This search runs through 13 crystals of space group Cmm2, one calculation at a time, until one has an effective hole mass of 0.710 mₑ, within 0.070 mₑ. All calculations use PBEsol in VASP.

For each of the candidates, the minimum direct gap is known from previous calculations:

```
candidate,minimum direct gap (eV)
ZrHfTi2O8,2.42
Zn3PbSe2S2,1.54
Mg5Cd3S8,2.23
Ga2AsP,1.07
HfSiSn2O8,1.98
ZnCd3Se2S2,0.82
HfTi2Pb3O9,2.50
Hf2SiSnO8,2.87
Zr2GeSnO8,2.49
Zn3CdSe2S2,1.21
Ba2Ti3PbO9,2.24
Ti2SiSnO8,1.62
Zr2SiSnO8,2.79
```

Previous results for crystals of space group Cmm2 point to a pattern. Those with a larger minimum direct gap tend to have a larger effective hole mass, and this pattern steers the search.

First in line is Zr2SiSnO8, with a result of 2.019 mₑ. To bring the value down toward the target, we take Ti2SiSnO8, with a smaller minimum direct gap of 1.62 eV. Its result is 1.716 mₑ. The last result lies above the target, which calls for a smaller minimum direct gap. The candidate ZnCd3Se2S2, at 0.82 eV, yields 0.224 mₑ. A straight line through the last two results puts the target at a minimum direct gap of about 1.08 eV. Of the candidates left, Ga2AsP comes nearest (1.07 eV), and it gives 0.146 mₑ. With Ga2AsP, the value went the wrong way despite the rule of thumb. Clearly the minimum direct gap is not the only factor, and the search continues. Since the value falls short, the search moves to Zn3PbSe2S2, whose minimum direct gap of 1.54 eV is larger. It gives 0.720 mₑ. The target of 0.710 mₑ has now been reached closely enough, and this crystal ends the search after five runs.